Locating a wanted surface energy among films with (100) faces that contain bromine

Which of 8 films with (100) faces that contain bromine has a surface energy of 0.15 J/m², within 0.01 J/m²? The surface energy is calculated with PET-OMat-S in UPET 0.3.1, one candidate at a time.

Earlier calculations give the following mean nearest-neighbour distance for each of the candidates.

| candidate | crystal structure | film | mean nearest-neighbour distance (Å) |
|---|---|---|---|
| NaAg4Br5(100) | C2/m | 6.0 Å | 2.65 |
| Ag2IBr(100) | P4/nmm | 4.3 Å | 2.71 |
| SrBrF(100) | P4/nmm | 6.3 Å | 2.69 |
| MnPBr(100) | Pca2_1 | 5.8 Å | 2.33 |
| Sr2CuBr2O2(100) | I4/mmm | 8.0 Å | 2.43 |
| CsPbBr3(100) | I4/mcm | 16.6 Å | 3.08 |
| CsAuBr3(100) | I4/mmm | 4.0 Å | 2.72 |
| SrBr2(100) | Pnma | 17.3 Å | 3.11 |

Since earlier results for films with (100) faces that contain bromine show that those with a larger mean nearest-neighbour distance mostly have a lower surface energy, the mean nearest-neighbour distance of each candidate offered a guide to where its surface energy would lie.

Starting with CsPbBr3(100), the calculation gives 0.09 J/m². With the value too low, a candidate with a smaller mean nearest-neighbour distance follows. CsAuBr3(100), whose mean nearest-neighbour distance is 2.72 Å, gives 0.08 J/m². For CsAuBr3(100), the value moved away from the target. The mean nearest-neighbour distance is evidently not the only factor, and the search continues. With the value too low, a candidate with a smaller mean nearest-neighbour distance follows. NaAg4Br5(100), whose mean nearest-neighbour distance is 2.65 Å, gives 0.15 J/m². The crystal therefore meets the condition, and no further candidates need to be checked.